Calculations with PBE, carried out in Quantum ESPRESSO 7.5, were used to determine the biaxial strain in the (100) plane at which the density of YAl8Cu4 (I4/mmm) equals 4.533 g/cm³ within 0.009 g/cm³. Calculations are available only at the following settings: -1, 0, +1 and +2 %.

The first run, at 0 %, gives 4.658 g/cm³. As stretching a crystal usually lowers its density, and the value obtained so far was too high, the search continued with +2 %. The result was 4.529 g/cm³.

With this result the target of 4.533 g/cm³ is met within the tolerance, and the search ends. For reference, interpolation between the runs gives about +1.94 % for exactly 4.533 g/cm³.